My goal was a mean nearest-neighbour distance of 2.1875 Å for Nb2C (Pnma), within 0.0009 Å, by adjusting the biaxial strain in the (001) plane. I did the calculations in UPET 0.3.1 at the PET-OMAD-S level. I can't choose the setting freely. The runs can be done at 0, +0.75, +1.5 and +2.25 % and at no other values.

At 0 %, the first result was 2.1689 Å. The last result was too low, and since stretching a crystal usually moves its atoms apart, +0.75 % was the sensible next setting. That run gave 2.1751 Å. A linear estimate from the two latest runs gives about +2.25 %. The nearest available setting is +2.25 %, and there the result was 2.1873 Å. Close enough to the target, so I stopped here.